**Biaxial strain in its plane as a control parameter for the electron affinity of Bi2Sb4Te9 (single layer)**

The aim here is to find the biaxial strain in its plane at which the electron affinity of Bi2Sb4Te9 (single layer) equals 4.750 eV to within 0.030 eV. The calculations use rSCAN as implemented in VASP 6.6.1. Structural relaxation preceded these calculations and was performed with PBE. Calculations are available only at -2, -1, 0, +1 and +2 %.

A first calculation at 0 % yields 4.418 eV. The value falls short of the target, but one run alone does not reveal the direction to go. A second run at -1 % gives 4.254 eV. From a linear estimate through the last two points, the target lies at about +2.0 %. The next run therefore uses +2 % and gives 4.734 eV. This meets the target 4.750 eV within the tolerance, and no further run is needed.